The goal was to identify which of 10 lanthanum-doped crystals has a change in volume per atom of 1.335 % to within 0.100 %. For this purpose, the change in volume per atom was calculated with PBEsol in the unnamed code, one candidate after another. The candidates and their distance to the site's neighbours, taken from earlier calculations, are summarised in the following table.

```
candidate,crystal structure,defect,mean distance to neighbours (Å)
ThIr2,cubic Laves,"La-doped, cell of 24 atoms",3.20
Pa3Sb4,I-43d,"La-doped, cell of 28 atoms",3.20
BaBiO3,C2/m,"La-doped, cell of 30 atoms",2.43
Ac2ZnPb,Heusler,"La-doped, cell of 32 atoms",3.40
VO2,P4_2/mnm,"La-doped, cell of 24 atoms",2.31
ThSc3As4,Pm-3m,"La-doped, cell of 32 atoms",2.82
ThSiO4,I4_1/amd,"La-doped, cell of 48 atoms",2.46
YP,rock salt,"La-doped, cell of 32 atoms",2.87
Ca3As2P,P-62m,"La-doped, cell of 36 atoms",2.97
Mg2Zn5O7,R3m,"La-doped, cell of 42 atoms",2.25
```

Earlier results for lanthanum-doped crystals show that those with a larger distance to the site's neighbours mostly have a smaller change in volume per atom, and this trend guided the choice among the candidates.

The initial calculation, for La-doped VO2, gives 10.921 %.

This is above the target, so we turned to a crystal with a larger distance to the site's neighbours, namely La-doped Ac2ZnPb (3.40 Å), which gives −0.691 %.

This is below the target, so we turned to a crystal with a smaller distance to the site's neighbours, namely La-doped ThIr2 (3.20 Å), which gives 0.130 %.

A straight line through the last two results puts the target at a distance to the site's neighbours of about 2.91 Å. Of those left, La-doped YP comes nearest (2.87 Å), and it gives 1.359 %.

With agreement within the tolerance, this crystal is the one sought, found after four runs.